Density of Sc2InN3 (P-3m1) as a function of biaxial strain in the (0001) plane

This record follows a search for the biaxial strain in the (0001) plane that brings the density of Sc2InN3 (P-3m1) to 5.87 g/cm³, within 0.01 g/cm³. All runs used LDA in the unnamed code. Keep in mind that runs exist for 0, +1, +2 and +3 % only.

Starting at 0 %, we obtain 6.04 g/cm³.
Given that the value is too high and that stretching a crystal usually lowers its density, the appropriate next setting is +1 %. It yields 5.95 g/cm³.
From a linear estimate based on the last two runs, the target should lie at about +1.9 %. Running at +2 %, the closest available setting, gives 5.87 g/cm³.
With this result the target of 5.87 g/cm³ is met, and the search ends.